We look for the biaxial strain in the (0001) plane at which the mean nearest-neighbour distance of AlInP2 (P3m1) reaches 2.406 Å within 0.001 Å, and answer this with PBEsol calculations in VASP. Calculations are possible at -1.6, -0.8, 0, +0.8 and +1.6 % and at no intermediate or further settings.

The first run, at +0.8 %, gives 2.419 Å. The value so far is too high. Since stretching a crystal usually moves its atoms apart, the next run moves to -0.8 %, which gives 2.405 Å. This lies within the tolerance of the target, so the search ends.